A screen of crystals that contain aluminium for a chosen effective hole mass

The search covers 12 crystals that contain aluminium. Target: an effective hole mass of 0.75 mₑ, within 0.06 mₑ. Each run is one TPSS calculation in VASP for one candidate. Geometry: relaxed with PBE before the calculations shown here.

We already know the band gap of every candidate from earlier calculations. Here they are.

| candidate | structure | band gap (eV) |
|---|---|---|
| Al3GaB2N6 | P3m1 | 2.38 |
| Al3InB2N6 | P3m1 | 0.89 |
| Al2InAs2P | Imm2 | 1.53 |
| AlIn3As2P2 | R3m | 0.47 |
| YScAl2N4 | Cmmm | 0.85 |
| Al2AsP | R3m | 1.48 |
| AlGaIn2P4 | R3m | 0.96 |
| LuAl2GaO6 | R3 | 4.15 |
| NaLiAl2O4 | Pc | 4.19 |
| Al2Ga3As4P | R3m | 1.02 |
| ScAlGa2N4 | P4mm | 0.94 |
| Al4As3P | P3m1 | 1.80 |

For crystals that contain aluminium, a larger band gap mostly means a larger effective hole mass. We use this to choose the next candidate.

1. The first candidate is AlIn3As2P2. Its effective hole mass comes out at 0.12 mₑ.
2. Below the target. Next candidate: Al2InAs2P, with a larger band gap of 1.53 eV. Result: 0.23 mₑ.
3. This is too low. So the next crystal should have a larger band gap. We take Al3GaB2N6, with band gap 2.38 eV. It gives 0.76 mₑ.

This is the crystal we wanted. It took three runs.